Calculations with PBE in CP2K 2026.2, one candidate at a time, are used to find which of 13 crystals of space group R32 has a minimum direct gap of 6.0 eV, within 0.1 eV.

We already know the mean atomic mass of all candidates:

```
candidate	mean atomic mass (u)
SrZrAl2O6	33
CaZrAl2O6	28
TiAl2PbO6	41
LuGaO3	59
LaSc3B4O12	25
SnO2	50
Lu2YScO6	58
LaLu2YO6	67
BaHfAl2O6	47
MgZrAl2O6	27
CO2	15
CeIn2PbO6	67
BaSc2ZrO6	41
```

We can be guided by a trend seen before in crystals of space group R32: those with a higher mean atomic mass mostly have a smaller minimum direct gap.

1. The first candidate is LuGaO3, and its minimum direct gap comes out as 2.8 eV.
2. This is too low, so we turn to a crystal with a lower mean atomic mass: LaSc3B4O12, with 25 u. It gives 4.4 eV.
3. The value falls short, which points to a crystal with a lower mean atomic mass. For CO2 (mean atomic mass 15 u) the calculation yields 6.0 eV.

Since this crystal meets the target, the search is finished after three runs.